Here we have 11 crystals of four elements, and we look for one with an effective hole mass of 0.465 mₑ, within 0.070 mₑ. The effective hole mass is calculated for one candidate at a time with TASK in GPAW 26.7.0. Keep in mind that the structures were first relaxed with r2SCAN, and only then were the values calculated with another method. Here is the minimum direct gap for each candidate, as found in earlier calculations:

```
candidate   structure  minimum direct gap (eV)
Al2GaInSb4      P-4m2                    1.334
CdHg2Se2S        Imm2                    0.654
TiSnPb2O6      P4/mmm                    2.628
InCu2BTe4         I-4                    1.391
MgWPb2O6        Fm-3m                    3.492
Ba2HfTiO6       Fm-3m                    3.312
NbAlSi2O8       I-4m2                    4.356
YGaIn2N4           Pm                    1.612
Ba2SiGeN4         I-4                    3.663
Zn4TeSe2S          Cm                    2.485
Al4GaP4N         Imm2                    1.430
```

To choose well, we use what earlier results show for crystals of four elements, namely that a larger minimum direct gap mostly comes with a larger effective hole mass.

For CdHg2Se2S, the first one we try, the effective hole mass is 0.181 mₑ. To bring the value up, we go to a crystal with a larger minimum direct gap: Al2GaInSb4, at 1.334 eV. This gives 0.166 mₑ. Here the rule of thumb fails, since Al2GaInSb4 gives a value further from the target. The minimum direct gap is not all that matters, so we keep searching. To bring the value up, we go to a crystal with a larger minimum direct gap: YGaIn2N4, at 1.612 eV. This gives 1.922 mₑ. If we draw a straight line through the last two results, the target falls at a minimum direct gap of about 1.381 eV. The closest remaining candidate is InCu2BTe4 (1.391 eV), which gives 0.241 mₑ. The value is below the target. We move to a larger minimum direct gap and pick Al4GaP4N, with 1.430 eV, which gives 0.440 mₑ. We have found our crystal, so the search is finished.